Which shear strain between [100] and [010] gives Fe3Ni4Pd4Pt (Pmm2) the wanted mean nearest-neighbour distance

This search looks for the shear strain between [100] and [010] at which the mean nearest-neighbour distance of Fe3Ni4Pd4Pt (Pmm2) comes to 2.5981 Å, within 0.0006 Å, using MACE-MPA-0 in MACE 0.3.16. Only the settings 0, +0.75, +1.5 and +2.25 % are available for runs.

The first run, at +1.5 %, gives 2.5905 Å. To find the direction after a result below the target, we run at +0.75 % and obtain 2.5944 Å. From a linear estimate on the last two points, the target lies at about +0.04 %. The run at the nearest setting, 0 %, gives 2.5978 Å. This lies within the tolerance of the target, so the search ends here.

All runs described above appear in the table below, in the order in which they ran.

```
strain (%)  mean nearest-neighbour distance (Å)
1.5                                      2.5905
0.75                                     2.5944
0                                        2.5978
```